### Finding the biaxial strain in the (0001) plane that gives Ta5N6 (P6_3/mcm) its wanted mean nearest-neighbour distance

The task: find the biaxial strain in the (0001) plane that gives Ta5N6 (P6_3/mcm) a mean nearest-neighbour distance of 2.145 Å, within 0.001 Å. We use PBEsol in VASP. Only the settings -2, -1, 0, +1 and +2 % are available for a run, and the search stays within them.

The first run, at 0 %, gives 2.138 Å. The current result is too low. Since stretching a crystal usually moves its atoms apart, the next run moves to +1 %, which gives 2.145 Å. With this value inside the tolerance, no further run is needed.